# Adjusting the biaxial strain in its plane to set the film height of BiTeI (single layer)

Using PBEsol in VASP, we look for the biaxial strain in its plane that gives BiTeI (single layer) a film height of 3.67 Å, within 0.01 Å. Calculations are available only at the following settings: -1, 0, +1 and +2 %.

At 0 %, the starting point, the result is 3.76 Å.

Since the value is too high and a single run gives no direction, a further run follows at -1 %. It gives 3.80 Å.

A linear estimate from the last two runs places the target near +2.2 %. We take the nearest available setting, +2 %, and obtain 3.67 Å.

This lies within the tolerance of the target, so the search ends after three runs.